This search goes through 15 crystals that contain barium looking for an elastic constant C12 of 43.7 GPa, within 4.0 GPa. We run PBEsol in the unnamed code on one candidate at a time.

Here is the mean nearest-neighbour distance of every candidate, as found in earlier calculations.

```
candidate	structure	mean nearest-neighbour distance (Å)
Ba2TiSiO6	Fm-3m	2.0470
Ba2ScTaO6	P4/mmm	2.1603
BaAuSi2Ge	I4mm	2.6993
Ba2CdSe2F2	P-4m2	2.6376
BaBr2	P-62m	3.2649
KBaV2O6	Fm-3m	2.0778
BaGa3Pt	I4mm	2.7036
Ba2SrTi3O9	P-3m1	2.1326
Ba3Ta2O8	R-3m	2.0244
BaPt4Si4	I4/m	2.4986
BaSc2B2O7	R32	1.6171
BaBi	P-6m2	3.3735
BaTi2PbO6	Fm-3m	2.1359
Ba2Ag2SbP	P-6m2	2.9228
Ba3In2O6	I4/mmm	2.2396
```

Earlier results for crystals that contain barium show that those with a larger mean nearest-neighbour distance mostly have a lower elastic constant C12. We use this to guide the choice.

First up is BaAuSi2Ge, with an elastic constant C12 of 71.0 GPa. To bring the value down to the target, we chose a crystal with a larger mean nearest-neighbour distance, namely Ba2Ag2SbP at 2.9228 Å. The result is 43.0 GPa. This is the one we were looking for, found after two runs.